At which pressure does the density of Ga3InO6 (Cm) come to 6.634 g/cm³, within 0.040 g/cm³? This is answered with calculations using PET-OMAD-S in UPET. At settings other than 0, 3, 6, 9 and 12 GPa, no runs could be done.

We start at 3 GPa, which gives 6.483 g/cm³. Up to this point the value was too low. It is known that pressure raises the density, so the search moved to 9 GPa and obtained 6.728 g/cm³.

A linear estimate from the last two runs puts the target at about 6.7 GPa, so the next run is at 6 GPa, the nearest setting available. It gives 6.612 g/cm³. This meets the target within the tolerance, which ended the search.